In this section, 14 crystals of space group P1 were searched for one with a volume per atom of 27.90 Å³ to within 0.80 Å³. The runs were made one after another with PET-MAD-S 1.6 in UPET.

The table below lists the mean atomic mass of the candidates, which was known before the search began.

| candidate | mean atomic mass (u) |
|---|---|
| ZnCu2GeTeSe3 | 79 |
| Sc2GaBN4 | 28 |
| HgCdTe2 | 142 |
| Mg4SiGe3N8 | 28 |
| Al2Ga3InAs2N4 | 49 |
| ZnAg2GeTe2Se2 | 96 |
| ScGa4In3N8 | 49 |
| Zn2Si2SbAsP2 | 56 |
| Si3SnSe7S | 66 |
| Zn2Sn2SbAsP2 | 78 |
| ZnCdHgTe3 | 127 |
| Zn3Cd3Te4SeS | 96 |
| CdCu2SnSe2S2 | 73 |
| Ga2InB3As2P4 | 47 |

In choosing among the candidates, use was made of earlier results for crystals of space group P1: those with a higher mean atomic mass had mostly shown a larger volume per atom.

The search began with CdCu2SnSe2S2, which gave 22.82 Å³. Since the result was too low, the search moved to ZnAg2GeTe2Se2, a crystal with a higher mean atomic mass of 96 u. Its value was 27.60 Å³. This crystal matched the target, and the search was complete after two runs.